The question for In4SbAsP2 (P-4m2) is which biaxial strain in the (001) plane gives a volume per atom of 29.543 Å³ within 0.030 Å³. Runs with MACE-MPA-0 in MACE settle it. Calculations can be done at -1.5, -0.75, 0, +0.75 and +1.5 % only, which sets the resolution of the answer.

At -0.75 %, the first result is 29.406 Å³.
The value so far is too low. Since stretching a crystal usually gives it more volume, the next run moves to 0 %. It gives 29.560 Å³.
That meets the target of 29.543 Å³ within the tolerance. The search ends after two runs.